Out of 10 crystals of space group Imm2 that contain carbon we seek one whose formation energy is 0.905 eV/atom to within 0.030 eV/atom, computing the formation energy for one candidate at a time with rev-vdW-DF2 in Quantum ESPRESSO. For every candidate, the mean atomic mass is known in advance:

```
candidate   mean atomic mass (u)
GeSn2C2                     66.8
Si4Ge2PbC3                  50.1
Si2GeC2                     30.6
GeC                         42.3
SnC                         65.4
Sn3C2                       76.0
Si4Ge2SnC3                  41.2
Si3C2                       21.7
Ge3C2                       48.4
Si2SnC3                     35.2
```

A guide for the search comes from earlier results for crystals of space group Imm2 that contain carbon. Within this group, a higher mean atomic mass mostly goes with a higher formation energy.

Si2SnC3 is calculated first, and its formation energy is 0.566 eV/atom.

Since the value is too low, the next crystal should have a higher mean atomic mass. The choice is Si4Ge2PbC3, at 50.1 u, and it yields 0.256 eV/atom.

The result for Si4Ge2PbC3 moved away from the target, against the rule of thumb, so the mean atomic mass is not all that counts. The search continues. Because the last result falls short of the target, Sn3C2 is taken next for its higher mean atomic mass of 76.0 u. Its result is 0.905 eV/atom.

That is within the tolerance, so this is the crystal the search was meant to find.